We want the pressure at which Ta2O5 (I4/mmm) has a lattice parameter c of 9.337 Å, give or take 0.020 Å. I used PBEsol in Quantum ESPRESSO to find it. Any run would have to use one of 0, 2.5, 5 and 10 GPa.

I started at 10 GPa. That gives 9.080 Å.

Right now the value is too low. Since pressure usually shortens the lattice parameters, I moved to 5 GPa. The value there is 9.329 Å. That result meets the target within the tolerance. No further runs are needed.